We want the biaxial strain in the (110) plane that brings the maximum atomic spin moment of CaMnBi2 (P4/nmm) to 3.497 μB, with a tolerance of 0.004 μB. To find it, we run calculations with PBEsol in GPAW at several settings. Keep in mind that results can be obtained for -3, -2, -1 and 0 % only, so those are the settings we can check.

At 0 %, the first calculation gives 3.524 μB.
We began at one end of the range and got a value above the target. The search can only continue in one direction now. Trying -1 % gives 3.496 μB.
The result falls within the tolerance, so the search is finished after two runs.
To hit 3.497 μB exactly, interpolation between the runs suggests a setting of about -0.96 %.